# Which of the crystals that contain ruthenium has the wanted Debye temperature

To find which of 11 crystals that contain ruthenium comes within 9.00 K of a Debye temperature of 164.47 K, I ran SevenNet-l3i5 in SevenNet for one candidate at a time. Previous calculations provide the volume per atom for all candidates, as follows:

```
candidate    structure  volume per atom (Å³)
Ba2RuSnO6        Fm-3m                  14.2
CoNiRu            I4mm                  11.7
ScTiRuBiO6          R3                  12.5
Al4Co2RhRu      I4/mmm                  12.6
CoNi2Ru             Cc                  11.5
HfRu2W            Pmmm                  16.3
Ni7PdPtRu3        Pmmm                  12.5
HfNiRuSi2         Cccm                  14.7
FeRuSiP             Pm                  12.5
Ru3Sb       Cu3Au type                  15.2
NbRuPb2O6       P4/mmm                  13.4
```

The choice of candidates rests on earlier results for crystals that contain ruthenium: those with a larger volume per atom mostly have a lower Debye temperature.

The search begins with Ni7PdPtRu3, whose Debye temperature is 374.19 K. Too high. I moved to a larger volume per atom with Ru3Sb (15.2 Å³), which gives 266.12 K. The value is too high, so a larger volume per atom is needed. HfRu2W, at 16.3 Å³, gives 162.40 K. So this crystal is the one that was wanted, and no further candidates need to be checked.